Using the unnamed code with PBEsol, we calculate the volume per atom of one candidate at a time until one of the 9 crystals of space group Fd-3m that contain indium comes within 0.500 Å³ of 36.720 Å³. We do know one thing in advance: the mean atomic mass of each candidate, listed below.

```
candidate  mean atomic mass (u)
LiInTe2                      94
CsIn                        124
RbIn                        100
NaIn                         69
InSn                        117
ScInN2                       47
InCd                        114
AlIn                         71
In3Te4                      122
```

For crystals of space group Fd-3m that contain indium, earlier results give a useful rule: the mean atomic mass and the volume per atom mostly rise together, so a higher mean atomic mass points to a larger volume per atom. We let this guide the search.

The first candidate is AlIn, and its volume per atom comes out as 21.573 Å³.

Too low. We therefore choose CsIn, with a higher mean atomic mass of 124 u, and obtain 36.881 Å³.

This crystal meets the target of 36.720 Å³ within the tolerance, so it is the one we were looking for. The search took two runs.